The question is which of 15 single layers has an ionisation energy of 5.581 eV, within 0.050 eV. Candidates were calculated one after another with PBEsol+D3(BJ) using GPAW. Relaxation of the crystal structures had been carried out with PBEsol before these calculations. Values of the band gap, obtained in earlier calculations, are available for all candidates and are listed below.

\begin{tabular}{lr}
\hline
candidate & band gap (eV) \\
\hline
AgBr & 1.956 \\
GaTe & 1.536 \\
PbP & 0.593 \\
BiSb3Te6 & 0.786 \\
AgCl & 1.977 \\
BiSb3TeSe5 & 0.583 \\
Na2SnH6Se6 & 1.946 \\
GaSe & 2.134 \\
Sb4Se5S & 0.971 \\
GeP & 1.546 \\
BiSb3Se6 & 0.568 \\
AgBiCl4 & 1.449 \\
Sb2Se3 & 0.855 \\
AgI & 2.256 \\
Sb2S3 & 1.278 \\
\hline
\end{tabular}

For single layers, earlier results indicate that the ionisation energy is mostly higher where the band gap is larger. This was taken into account when the candidates were chosen.

1. First, GaTe was calculated, yielding an ionisation energy of 5.077 eV.
2. Too low a result led to the choice of a crystal with a larger band gap, namely GaSe (2.134 eV), which yielded 5.635 eV.
3. According to a linear estimate, a band gap of about 2.076 eV is required. The nearest candidate left is AgCl, at 1.977 eV, which gave 6.845 eV.
4. For AgCl, the value departed from the target, showing that the band gap is not all that matters. The search went on. As the value exceeded the target, GeP, whose band gap is smaller at 1.546 eV, was calculated next and gave 5.613 eV.

Since the result corresponds to the target of 5.581 eV, this crystal was taken as the one sought.